We ask what strain along [001] under uniaxial stress brings the band gap of MgO (rock salt) to 5.995 eV, allowing a deviation of 0.010 eV. The answer is sought through calculations with LAK in VASP. The calculations, however, can be carried out only at the settings -2, -1, 0, +1 and +2 %, and the answer must therefore be sought among these values.

Starting at 0 %, one obtains 5.946 eV.

This is too low, and since a single run does not show which way to go, a second run is made at -1 %. It gives 5.991 eV. The value is within the tolerance, so the search stops at this point.